**WS2 (P6_3/mmc): reaching a target mean nearest-neighbour distance by varying the biaxial strain in the (0001) plane**

For WS2 (P6_3/mmc), the task is to find the biaxial strain in the (0001) plane at which the mean nearest-neighbour distance comes to 2.411 Å, give or take 0.001 Å. The runs were done with GFN1-xTB in tblite. Since the calculations can only be done at -3, -2, -1 and 0 %, the question really comes down to which of these settings gets closest.

I started at 0 %, which gives 2.417 Å. The current result is too high, and stretching a crystal usually moves its atoms apart. Putting those two together, the next setting to try was −1 %. It gave 2.411 Å. This is close enough to the target of 2.411 Å, and the search ends after two runs.